The aim is to find the share of S replaced by Se for which SnS2 (Fd-3m) has a formation energy of -0.3417 eV/atom, with a tolerance of 0.0020 eV/atom. Each run is a calculation with PBE in GPAW 26.7.0. Results can be looked up for the settings 0, 25, 50, 87.5 and 100 %, but not for any intermediate setting.

A first calculation at 0 % yields -0.3895 eV/atom. The first run was made at an extreme setting, and the result was below the target. Only one side of the range is left to try. With 50 % the value is -0.3601 eV/atom. A straight line through the last two runs reaches the target at about 81 %. The nearest setting available is 87.5 %, which gives -0.3414 eV/atom. Since this is within the tolerance, the search is complete.

The following table gathers the runs discussed above and keeps the order in which they were made.

```
share replaced (%)  formation energy (eV/atom)
0                                      -0.3895
50                                     -0.3601
87.5                                   -0.3414
```